## Adjusting biaxial strain in the (0001) plane to reach a chosen strain normal to the plane in Ti5C2N3 (R-3m)

For Ti5C2N3 (R-3m), I searched for the biaxial strain in the (0001) plane that brings the strain normal to the plane to -1.15 % ± 0.10 %. All runs used PBEsol in Quantum ESPRESSO. In this setup, runs are possible only at -2, -1, +1 and +2 %.

Starting point: +1 %, result -0.55 %. The last value was too high. Because a crystal that is stretched in a plane usually gets thinner across it, I chose +2 % for the next run, and it gave -1.09 %. The result lies within the tolerance of the target, so no further runs are needed.